The aim of this experiment is to find the biaxial strain in the (001) plane at which Si2SnO6 (C2) has an in-plane stress of 1.0 GPa, with a tolerance of 0.1 GPa. The runs use rigid-ion Morse in LAMMPS 22 Jul 2025. The possible settings for a run are limited to -1.6, -0.8, +0.8 and +1.6 %, so the answer has to be found among these values.

At +0.8 %, the starting point, the calculation gives 0.5 GPa. So far the result is too low. It is known that more stretching needs more tensile stress. The search therefore continues with +1.6 %, and the calculation returns 0.9 GPa. The deviation from the target is now within the tolerance. The search therefore ends after two runs.